A worked example: the lattice parameter b of SnSiO4 (P2) as a function of the share of Si replaced by Ge

In this example, the question is at which share of Si replaced by Ge the lattice parameter b of SnSiO4 (P2) reaches 5.655 Å, within 0.005 Å. To answer it, we run calculations with r2SCAN in VASP. Keep in mind that runs can only be done at the following settings: 0, 33.3, 66.7 and 100 %.

As a first run, we take 33.3 %. This gives 5.688 Å. Since the result is too high and a single run cannot show the direction, we try 66.7 % next, which gives 5.730 Å. A straight line through the last two runs reaches the target at about 7 %. The nearest available setting is 0 %, which gives 5.654 Å. This result is close enough to the target of 5.655 Å, and the search stops here after three runs.